Which of 9 crystals of three elements has a longitudinal speed of sound of 7.0 km/s, within 0.1 km/s? We calculate the longitudinal speed of sound for one candidate at a time, with SevenNet-l3i5 in SevenNet 0.13.0.

We already know the mean nearest-neighbour distance of every candidate from earlier calculations. Here they are.

| candidate | structure | mean nearest-neighbour distance (Å) |
|---|---|---|
| Pd4Si3Ge | Pm | 2.48 |
| Ce2CuO4 | I4/mmm | 2.20 |
| Zn3Al2O6 | R3m | 1.95 |
| Si4SnC5 | P3m1 | 1.91 |
| TiTaC2 | P4/mmm | 2.20 |
| Al2CuSe4 | spinel | 2.46 |
| GdAgPb | P6_3/mmc | 3.02 |
| Ti2CuRu | P4/mmm | 2.67 |
| RuMoSi | half-Heusler | 2.50 |

Among crystals of three elements, a larger mean nearest-neighbour distance mostly goes with a lower longitudinal speed of sound, as earlier results show. This guides our next pick.

The first candidate is GdAgPb. Its longitudinal speed of sound comes out as 3.0 km/s. The result lies below the target. The next candidate needs a smaller mean nearest-neighbour distance. We take Ce2CuO4 (2.20 Å) and get 5.0 km/s. This is too low. So we pick a crystal with a smaller mean nearest-neighbour distance: Si4SnC5, with 1.91 Å. It gives 9.2 km/s. A straight line through the last two results puts the target at a mean nearest-neighbour distance of about 2.06 Å. Zn3Al2O6 comes nearest among those left, with 1.95 Å. It gives 7.0 km/s. That matches the target of 7.0 km/s, and we stop here after four runs.